## A target band gap among crystals of space group Cc

The goal is to find, among 9 crystals of space group Cc, a crystal with a band gap of 0.65 eV. A deviation of 0.10 eV is accepted. The band gap of each candidate is computed separately with PBE in VASP.

The candidates and their mean nearest-neighbour distances, known from earlier calculations, are shown in the table below.

| candidate | mean nearest-neighbour distance (Å) |
|---|---|
| NbSnBi | 2.92 |
| Mg2TiGeO6 | 1.83 |
| Au2BiSbTe4 | 2.79 |
| Sr2Hf2Pb2Bi | 3.06 |
| InSbTe3 | 2.84 |
| Mg2VAlO6 | 1.80 |
| AlGa2Sb3 | 2.69 |
| Ge2SnN4 | 1.88 |
| GaP3O9 | 1.56 |

For crystals of space group Cc, earlier results link the mean nearest-neighbour distance and the band gap. Where the mean nearest-neighbour distance is larger, the band gap is mostly smaller. This guides the selection. We start with Au2BiSbTe4. The calculation gives 0.00 eV. The result falls short of the target. So we choose AlGa2Sb3, whose mean nearest-neighbour distance is smaller at 2.69 Å. Its result is 0.22 eV. The target is higher than this result. A candidate with a smaller mean nearest-neighbour distance is therefore chosen. Ge2SnN4, at 1.88 Å, gives 0.65 eV. This matches the target of 0.65 eV within the tolerance. It is the crystal that was sought.